### The density of states near the Fermi level of crystals of space group P3m1: selecting a candidate with a desired value

To find a crystal with a density of states near the Fermi level of 0.154 states/eV per atom, within 0.020 states/eV per atom, among 13 crystals of space group P3m1, the candidates are calculated successively with LDA in GPAW 26.7.0. Relaxation of the crystal structures was carried out in advance with rev-vdW-DF2.

Known values of the mean atomic mass for all candidates are collected in the table below.

| candidate | mean atomic mass (u) |
|---|---|
| ReMoTeSe3 | 108 |
| MoPbSe4 | 103 |
| Re2Te2SeS | 123 |
| Zn2SnTe2Se | 97 |
| Si3Ge2SnC2 | 47 |
| Al2InBN4 | 29 |
| ZrSi4Ge2C3 | 38 |
| GaBAsN | 42 |
| WSnSe4 | 103 |
| WSeS | 98 |
| VMoTeSe3 | 85 |
| Pt3SeS5 | 92 |
| VSnSe2S2 | 65 |

Previous results for crystals of space group P3m1 indicate that the density of states near the Fermi level is mostly higher where the mean atomic mass is higher. This relation informs the selection.

The first candidate is GaBAsN, for which the density of states near the Fermi level comes out as 0.215 states/eV per atom.

The result lies above the target. A candidate with a lower mean atomic mass is therefore selected, namely ZrSi4Ge2C3, at 38 u, and its calculation yields 0.293 states/eV per atom.

The result for ZrSi4Ge2C3 has moved away from the target, contrary to the rule of thumb, which indicates that the mean atomic mass is not the only factor involved. The search nonetheless continues. To lower the result, the search moves to a lower mean atomic mass, selecting Al2InBN4 (29 u). The value obtained is 0.145 states/eV per atom.

This crystal thus satisfies the criterion, and the search ends here.